At which biaxial strain in the (0001) plane does the in-plane stress of CdSe (wurtzite) reach -1.04 GPa, within 0.20 GPa? Calculations with PBE in GPAW answer this. Runs are possible only at -2.4, -1.2, +1.2 and +2.4 %.

The first run, at +2.4 %, gives 1.77 GPa.

With the value too high, the search moves toward -1.2 % because more stretching needs more tensile stress. That run gives -0.97 GPa. This is within the tolerance, so the search ends.